The task is to find, among 9 crystals of space group P4mm, one with a minimum direct gap of 0.91 eV ± 0.06 eV. Candidates are calculated one after another with vdW-DF-C09 in SIESTA. The following values of formation energy come from earlier calculations on the candidates.

```
candidate  formation energy (eV/atom)
ZnSn5O6                         -1.47
MgTiSe3                         -0.83
MgSn5O6                         -1.67
MgTiO3                          -3.02
ZrHfPb2O6                       -2.78
ZrSnPb2O6                       -2.15
HfTiPb2O6                       -2.72
MgSnO2                          -1.97
TiSnPb2O6                       -2.08
```

A guide for the search comes from earlier results for crystals of space group P4mm. Within this group, a higher formation energy mostly goes with a smaller minimum direct gap. The first run is for TiSnPb2O6 and gives 2.19 eV. The value is too high. We move to a higher formation energy and take MgTiSe3 (-0.83 eV/atom), which gives 0.53 eV. Because the last result falls short of the target, ZnSn5O6 is taken next for its lower formation energy of -1.47 eV/atom. Its result is 1.13 eV. The search is concluded at this step. Given the rule that guided it and the values obtained, the formation energy sought lies between -1.47 eV/atom and -0.83 eV/atom. Among the candidates that have not been tried, there is none in this range. For comparison, the closest result was that of ZnSn5O6, at 1.13 eV, after three runs in total.